### Finding the pressure at which Li2TaSbO6 (R3) reaches a target band gap

To find the pressure that brings the band gap of Li2TaSbO6 (R3) to 3.052 eV (tolerance 0.020 eV), we ran a series of WC calculations in Quantum ESPRESSO 7.5. Structural relaxation had been carried out beforehand with PBE. Only the settings 0, 3, 6, 9 and 12 GPa are accessible in the present set of runs.

We started at 0 GPa, which gives 2.934 eV. 3 GPa was tried next, because the first run, made at the end of the range of settings, gave a value that was too low and left candidates on one side only. It gave 3.042 eV. Since this result is within the tolerance, no further runs were needed. In total, the search took two runs.